### Which of the crystals of three elements has the wanted formation energy?

Which of 9 crystals of three elements has a formation energy of -0.448 eV/atom, within 0.060 eV/atom? We calculate the formation energy with r2SCAN in the unnamed code, one candidate at a time.

The table below collects the mean nearest-neighbour distance of the candidates, taken from earlier calculations.

```
candidate                  mean nearest-neighbour distance (Å)
NbMoSi4 (P4/mmm)                                        2.6271
NaTaO3 (cubic perovskite)                               2.1356
YAl3N4 (Cmmm)                                           2.0824
ZrCoAs (P-42m)                                          2.5315
HfWSi4 (F222)                                           2.5305
LiPbP (P4_2/mmc)                                        2.5521
GeSnO4 (I4_1md)                                         1.9060
AgAuPb3 (C2)                                            2.9280
Nb4SeS3 (P-6m2)                                         2.5364
```

Earlier results for crystals of three elements show that those with a larger mean nearest-neighbour distance mostly have a higher formation energy. We use this to guide the choice of the next candidate. The first candidate is Nb4SeS3, with a formation energy of -0.995 eV/atom. Since the result is below the target, we look for a larger mean nearest-neighbour distance. NbMoSi4, at 2.6271 Å, gives -0.443 eV/atom. This crystal is the one we were looking for, so the search ends after two runs.